Target: a mean nearest-neighbour distance of 2.4823 Å (tolerance 0.0020 Å) for AlIn3P4 (R3m), to be reached by adjusting the biaxial strain in the (0001) plane. Method PBEsol, code ABINIT. Only the settings -2, -1, 0, +1 and +2 % are available for runs.

The first run, at 0 %, gives 2.4726 Å. The result so far is too low, and stretching a crystal usually moves its atoms apart. This points to +2 %. Result: 2.4922 Å. From the last two runs, a linear estimate gives roughly +1.0 %. The closest setting that can be used is +1 %. It yields 2.4836 Å. This is within the tolerance, and the search ends after three runs.